## Target minimum direct gap: a search among crystals of space group P3m1

We are looking among 11 crystals of space group P3m1 for one with a minimum direct gap of 1.149 eV, give or take 0.100 eV. Candidates are calculated one by one with LDA in GPAW 26.7.0. All structures used here come from an earlier relaxation with PBEsol. Here is the known mean atomic mass for every candidate.

| candidate | mean atomic mass (u) |
|---|---|
| ZnPbSe2 | 108 |
| Si5Ge | 36 |
| AuAsTe2 | 132 |
| Al2GaAs3 | 58 |
| TiSi3O8 | 22 |
| ScGaIn2As4 | 81 |
| In6AsP5 | 77 |
| Cd5HgSeS5 | 83 |
| Li2ICl | 44 |
| ScGaIn2P4 | 59 |
| ZnPbSeS | 96 |

Among crystals of space group P3m1, those with a higher mean atomic mass mostly have a smaller minimum direct gap, judging by earlier results. That shapes which candidate we try.

Our first run is on Li2ICl, which gives 3.675 eV.

Above target, so on to ZnPbSe2, where the mean atomic mass is higher (108 u). It gives 1.244 eV.

This is the crystal we were looking for, so the search stops after two runs.